### A target formation energy among crystals of space group I4/mcm

The task: find one of 15 crystals of space group I4/mcm whose formation energy is −1.52 eV/atom, within 0.09 eV/atom. We calculate candidates one by one with PBE in VASP.

The table below shows the mean nearest-neighbour distance for each candidate, taken from earlier calculations.

```
candidate  mean nearest-neighbour distance (Å)
Ba5Ge3H                                 2.8396
ScInO3                                  2.1243
Mo5Si3                                  2.5017
Al2Cu                                   2.5381
FeSn2                                   2.7530
GaInO3                                  2.0135
SrSnO3                                  2.1888
In2Ag                                   2.9714
PdPb2                                   3.0020
FeGe2                                   2.5276
CaIrO3                                  2.0761
Co2B                                    2.1262
IrRu2                                   2.3838
Ba3HfO5                                 2.3162
MgSnO3                                  2.0936
```

For crystals of space group I4/mcm, earlier results link the two properties: when the mean nearest-neighbour distance is larger, the formation energy is mostly higher. We choose candidates with this in mind.

1. PdPb2 goes first. It gives −0.20 eV/atom.
2. This is too high. So we pick a crystal with a smaller mean nearest-neighbour distance: Al2Cu, with 2.5381 Å. It gives −0.16 eV/atom.
3. Here the guide does not hold. Al2Cu moves away from the target, so the mean nearest-neighbour distance is not the whole story. We go on. We need a lower value, so we move to a smaller mean nearest-neighbour distance. CaIrO3 has 2.0761 Å and gives −1.58 eV/atom.

So this crystal is the one we want. The search ends.